## Which biaxial strain in its plane brings CrCl3 (single layer) to the wanted mean nearest-neighbour distance

To find the biaxial strain in its plane at which the mean nearest-neighbour distance of CrCl3 (single layer) comes to 2.3147 Å (within 0.0010 Å), I did a series of PBEsol calculations with VASP. Only -1.5, 0, +1.5 and +3 % are available as settings for these runs.

Starting at +3 %, the calculation gave 2.3416 Å. With the current value too high, and given that stretching a crystal usually moves its atoms apart, the sensible next step was 0 %. It produced 2.3227 Å. From a linear estimate through the last two runs, the target should be at about −1.3 %. At −1.5 %, the nearest available setting, the result was 2.3143 Å. That was close enough, so the search ended after three runs.

For reference, here are all of these runs in a table, in the order they were done.

| strain (%) | mean nearest-neighbour distance (Å) |
|---|---|
| 3 | 2.3416 |
| 0 | 2.3227 |
| −1.5 | 2.3143 |